Problem: at which pressure does the volume per atom of SrBi2O6 (P-31m) reach 14.719 Å³, within 0.070 Å³? Calculations with PBEsol in VASP 6.6.1 answer this. Only the following settings are available for calculation: 0, 2.5, 5 and 7.5 GPa.

First run: 0 GPa, result 16.018 Å³. The current result is too high. It is known that pressure lowers the volume per atom. The search therefore moves to 5 GPa, which yields 15.059 Å³.

The linear estimate from the last two runs is about 6.8 GPa. The next run is at the nearest setting, 7.5 GPa, and gives 14.675 Å³. The tolerance is met, so no further run is needed.

The complete sequence of runs is given in the following table.

```
pressure (GPa)  volume per atom (Å³)
0                             16.018
5                             15.059
7.5                           14.675
```